## Screening films that contain iron by net spin moment per atom

Calculations with PBEsol in VASP are run on 14 films that contain iron, one after the other, until one has a net spin moment per atom of 0.6 μB within 0.1 μB. The following table gives the density of states near the Fermi level of every candidate. The values come from earlier calculations.

```
candidate	crystal structure	film	DOS within 0.2 eV of the Fermi level (states/eV per atom)
CrFeTeSe(11-20)	P3m1	3.9 Å	1.1
FeGe(001)	P2_13	4.6 Å	0.9
FePt(101)	P4/mmm	10.9 Å	0.8
Fe2Ni(110)	I4/mmm	5.2 Å	1.1
Fe5CoNi2(010)	Cmm2	9.6 Å	1.1
Fe2MoB4(001)	Immm	6.2 Å	0.6
FeNi(110)	P4/mmm	5.3 Å	1.0
Fe2Ni3Pt(110)	P4/mmm	5.4 Å	1.3
AlFeNi2(110)	–	8 Å, Fe at the surface	0.9
MnAl2FeGe2(100)	–	8 Å, Fe at the surface	0.6
Fe3Ni2Pt(100)	Cmmm	5.4 Å	1.0
FeCoB(110)	Fmmm	7.1 Å	0.8
MnFe2Co(110)	P4mm	7.9 Å	1.2
Fe3NiPdPt(010)	Amm2	3.7 Å	0.9
```

The choice is guided by earlier results for films that contain iron. In these, the net spin moment per atom is mostly larger where the density of states near the Fermi level is higher.

1. The search begins with Fe5CoNi2(010). The calculated net spin moment per atom is 2.0 μB.
2. Too high. Next is MnAl2FeGe2(100), whose density of states near the Fermi level is lower at 0.6 states/eV per atom. The result is 0.7 μB.

That is within the tolerance, so this crystal is the one sought. The search took two runs.